This run series determines the biaxial strain in the (001) plane at which the density of Nb4AsP3 (Cm) reaches 7.134 g/cm³, within 0.010 g/cm³. Each run is an LDA calculation in the unnamed plane-wave code. Only the settings 0, +1, +2 and +3 % are available for runs.

The search starts at +1 %. The result is 7.057 g/cm³. The current value is too low. It is known that stretching a crystal usually lowers its density. The search therefore moves to 0 %, which gives 7.137 g/cm³. This value lies within the tolerance. The search is complete after two runs. From the runs, the setting for exactly 7.134 g/cm³ is estimated at about +0.04 % by interpolation.